Cd4TeS3 (P3m1), density. Want 5.566 g/cm³, within 0.010 g/cm³. Will scan biaxial strain in the (0001) plane. LDA calculations in GPAW. We can compute at -3.6, -2.4, -1.2 and 0 % and at no other settings.

At −3.6 % the value is 5.646 g/cm³. The result is too high. From physics, stretching a crystal usually lowers its density. So the search goes to −2.4 %. It gives 5.568 g/cm³. This meets the target of 5.566 g/cm³. Done after two runs.